Which of 15 films with (11-20) faces had a surface energy of 2.154 J/m², within 0.080 J/m²? We calculated one candidate after another with r2SCAN in the unnamed plane-wave code.

Earlier calculations had given the mean nearest-neighbour distance for every candidate, as listed below.

\begin{tabular}{lrrr}
\hline
candidate & crystal structure & film & mean nearest-neighbour distance (Å) \\
\hline
ZnAlInO4(11-20) & R3m & 8.2 Å & 1.90 \\
SrTa2O6(11-20) & P-31m & 7.9 Å & 1.98 \\
TaN(11-20) & WC type & 4.4 Å & 2.11 \\
Y2ScAlO6(11-20) & P-6m2 & 5.3 Å & 1.96 \\
AlInBiAs(11-20) & R3m & 15.6 Å & 2.57 \\
Zn4HgTe2Se3(11-20) & R3m & 6.2 Å & 2.49 \\
LiTaO3(11-20) & R3c & 7.7 Å & 1.90 \\
MgZnO2(11-20) & R3m & 6.5 Å & 1.90 \\
Ga2InAs2P(11-20) & P3m1 & 6.2 Å & 2.43 \\
NbS(11-20) & NiAs type & 8.1 Å & 2.44 \\
SnPbTeS(11-20) & R3m & 4.4 Å & 2.72 \\
LiAlO2(11-20) & R-3m & 5.6 Å & 1.84 \\
ScInS2(11-20) & P6\_3/mmc & 7.3 Å & 2.58 \\
GaCdSbSe(11-20) & R3m & 10.8 Å & 2.54 \\
CoNiAs2(11-20) & P-3m1 & 5.4 Å & 2.27 \\
\hline
\end{tabular}

Among films with (11-20) faces, earlier results had shown that the surface energy was mostly lower where the mean nearest-neighbour distance was larger. We used this to pick candidates.

The surface energy of LiTaO3(11-20), the first candidate, was 1.540 J/m².

To bring the value up, we picked LiAlO2(11-20), with a smaller mean nearest-neighbour distance of 1.84 Å, and obtained 2.201 J/m².

This was the crystal the search had been looking for, found after two runs.